## Target formation energy within crystals that contain tin

Goal: find which of 11 crystals that contain tin has a formation energy of -2.294 eV/atom, within 0.100 eV/atom. The formation energy is calculated for one candidate at a time with MACE-MPA-0 in MACE 0.3.16.

The candidates, with volume per atom as known from earlier calculations:

```
candidate,structure,volume per atom (Å³)
Ni3Ag3Sn2,P-4m2,15.894
Fe2GeSn,P-6m2,16.245
La2SnPbO6,I4/m,15.798
Si9Ge2Sn,P31m,22.032
Ti2SnPbO6,P4mm,14.563
RuSnPb2O6,Pmm2,13.702
Si6Ge5Sn,P3m1,22.703
CoAg2Sn,Heusler,17.424
Nb3Ge4Sn,Pmm2,20.618
Ti2Sn3O10,P-42_1m,11.808
YMn6Ge2Sn4,P6/mmm,16.971
```

The choice follows earlier results for crystals that contain tin: those with a larger volume per atom mostly have a higher formation energy as well.

Starting with YMn6Ge2Sn4: -0.262 eV/atom. That is too high, so the next candidate should have a smaller volume per atom: Ti2Sn3O10, with 11.808 Å³, which gives -2.347 eV/atom. The search ends here, with this crystal as the answer.